### Which of the sheets that contain zinc has the required electron affinity

Exercise: which of 9 sheets that contain zinc has an electron affinity of 4.6 eV, within 0.1 eV? The electron affinity is calculated one candidate at a time with rev-vdW-DF2 in VASP 6.6.1. Earlier calculations give the following values of band gap for the candidates.

| candidate | form | band gap (eV) |
|---|---|---|
| ZnBi2Te4 | 2 layers | 0.3 |
| MgZnI4 | 2 layers | 1.9 |
| ZnCdH4O4 | single layer | 2.1 |
| Zn3CdCl8 | single layer | 4.2 |
| TiZnAs2S8 | single layer | 0.4 |
| MnZnBr4 | 2 layers | 1.3 |
| ZnPS3 | 2 layers | 2.0 |
| ZnCl2 | single layer | 4.4 |
| ZnPtO2 | 3 layers | 0.7 |

Earlier results for sheets that contain zinc show that those with a larger band gap mostly have a smaller electron affinity. This guides the choice of the next candidate.

A first calculation, for Zn3CdCl8, yields an electron affinity of 3.8 eV. The result falls short of the target. We therefore choose ZnCdH4O4, whose band gap is smaller (2.1 eV), and obtain 2.3 eV. The rule of thumb fails for ZnCdH4O4: its result is further from the target. The band gap does not account for everything, so the search goes on. Being too low, the result points towards a smaller band gap. The choice falls on ZnBi2Te4 (0.3 eV), which gives 4.6 eV. The search therefore ends with this crystal.